The question is which of 9 crystals of three elements has an effective hole mass of 2.26 mₑ, within 0.08 mₑ. I calculated the effective hole mass one candidate at a time with PBEsol+U in VASP 6.6.1. The structures were relaxed beforehand with PBEsol, not with the method used for these values. From earlier calculations I already had the band gap of each candidate:

| candidate | structure | band gap (eV) |
|---|---|---|
| KCrO2 | C2/m | 2.9 |
| TiZnO3 | Imma | 2.5 |
| LiCrO2 | C2/m | 2.9 |
| CdTiO3 | Imma | 2.4 |
| Cu2AuCl3 | Cmc2_1 | 0.7 |
| Cu4IBr3 | P-43m | 1.5 |
| Zn5Te4Se | I-4 | 1.4 |
| NaCrO2 | C2/m | 2.7 |
| Zn5Te3Se2 | R3m | 0.8 |

Among crystals of three elements, a larger band gap has mostly gone with a larger effective hole mass in earlier results. I relied on that when picking candidates.

The first candidate is Zn5Te4Se, and its effective hole mass comes out as 0.22 mₑ. To bring the value up, LiCrO2 is chosen for its larger band gap (2.9 eV). Result: 2.29 mₑ. This crystal is the one I was searching for.